Searching crystals that contain yttrium for a chosen mean nearest-neighbour distance

Calculations with LDA in GPAW are used to find which of 13 crystals that contain yttrium has a mean nearest-neighbour distance of 2.432 Å. Candidates are taken one by one, and a deviation of up to 0.030 Å is accepted. The mean atomic mass of every candidate is known beforehand:

| candidate | structure | mean atomic mass (u) |
|---|---|---|
| LuY3Ni4Sb4 | P-43m | 97.0 |
| Y2Se3 | P-3m1 | 82.9 |
| YGaP2 | P3m1 | 55.1 |
| YAlO3 | R-3c | 32.8 |
| YZnPb | half-Heusler | 120.5 |
| YInAg2Te4 | P222_1 | 116.2 |
| YTaGe2O6 | Fm-3m | 51.1 |
| YPd3 | Cu3Au type | 102.0 |
| RbYO2 | R-3m | 51.6 |
| Y3C2Br | P-3m1 | 61.8 |
| YScB4 | Pmmm | 29.5 |
| YAlAg2 | Heusler | 82.9 |
| YSc3Pt4Sb4 | P-43m | 124.3 |

The search relies on a trend seen in earlier results for crystals that contain yttrium. Those with a higher mean atomic mass mostly have a larger mean nearest-neighbour distance.

The first calculation, for YInAg2Te4, gives 2.743 Å. The result is above the target. A crystal with a lower mean atomic mass is next, Y2Se3 at 82.9 u, and it gives 2.793 Å. For Y2Se3 the value went the wrong way, contrary to the rule of thumb. The mean atomic mass alone does not decide the outcome, and the search continues. Since the value is too high, YTaGe2O6 is chosen next for its lower mean atomic mass, 51.1 u. It gives 2.149 Å. A straight line through the last two results reaches the target at a mean atomic mass near 65.1 u. Next is Y3C2Br, closest at 61.8 u, which gives 2.513 Å. The last two results, on a straight line, point to a mean atomic mass of about 59.4 u. Among those left, YGaP2 is closest with 55.1 u. Its result is 2.441 Å. This crystal is the one that was looked for, and the search ends after five runs.